The share of Se replaced by S that gives Rb2Se (antifluorite) a chosen density

The task is to find a share of Se replaced by S for Rb2Se (antifluorite). At that share of Se replaced by S, the density should be 3.106 g/cm³, within 0.010 g/cm³. Calculations with PBE in VASP answer this. The settings at which a calculation may be performed are restricted to 0, 25, 50, 75 and 100 %.

Start at 75 %. The result is 2.886 g/cm³. The value is too low. With one run, the direction is open. A second run at 50 % yields 2.962 g/cm³. A linear estimate puts the target near 3 %. The nearest setting available is 0 %. There the result is 3.100 g/cm³. This result is within the tolerance. In total the search used three runs.

Here are all the runs described above. They are listed in the order they were made.

| share replaced (%) | density (g/cm³) |
|---|---|
| 75 | 2.886 |
| 50 | 2.962 |
| 0 | 3.100 |